There are 10 films that contain silicon to choose from. We look for one with an ionisation energy of 6.49 eV, within 0.07 eV. The ionisation energy is calculated with LDA in GPAW, one candidate at a time. Structure relaxation was done separately, with r2SCAN.

The band gap of each candidate was calculated earlier. The next table gives these values.

```
candidate,crystal structure,film,band gap (eV)
TiSiO4(010),Pmc2_1,15.3 Å,2.894
Si5Sn(11-20),P3m1,"7.9 Å, H-capped",1.095
SiGe2(100),C2/m,"11.9 Å, H-capped",1.001
Si2Ge(11-20),P3m1,"5.8 Å, H-capped",1.513
SiC(10-10),wurtzite,"5.3 Å, H-capped",3.303
SiGe5(010),Imm2,"6.1 Å, H-capped",1.295
SnSiO4(010),Cmmm,12.9 Å,1.484
CdSiTeC(11-20),R3m,3.9 Å,1.368
TiSi3C4(11-20),P3m1,7.8 Å,0.755
Si4GeSn(11-20),P3m1,"4.0 Å, H-capped",1.927
```

Among films that contain silicon, a larger band gap mostly goes with a higher ionisation energy. This is known from earlier results. It guides the choice of candidates.

SiGe2(100) is calculated first. Its ionisation energy is 4.36 eV. This is too low. So we pick a crystal with a larger band gap: TiSiO4(010), with 2.894 eV. It gives 6.53 eV. This is the crystal we were looking for. The search stops here.